A screen of crystals that contain nitrogen for a chosen static permittivity

Using PBEsol in the unnamed code, the static permittivity was computed candidate by candidate to find, among 9 crystals that contain nitrogen, one at 8.3 within 1.0. Values of the minimum direct gap from earlier calculations were available for all candidates and are given below.

```
candidate         minimum direct gap (eV)
Sc2AlIn2N5 (Cm)                     1.882
Y3ScGa2N6 (Cm)                      1.737
Sc3In2N5 (C2/m)                     1.466
CuSeCN (P6_3mc)                     1.803
ZnBeGe2N4 (I-4)                     2.379
Ca2H3NO6 (P-62m)                    3.442
MgGePN (P3m1)                       1.821
Sc5GaN6 (P-6m2)                     1.540
Si2GeN4 (Pm)                        3.673
```

Earlier results for crystals that contain nitrogen showed that those with a larger minimum direct gap mostly had a lower static permittivity. This trend guided the choice of candidates. We began with Sc2AlIn2N5, which gave 43.4. Since the value exceeded the target, the next candidate was chosen with a larger minimum direct gap. The calculation for Si2GeN4 (3.673 eV) yielded 8.8. This value fell within the tolerance, so the crystal was accepted and the search was concluded.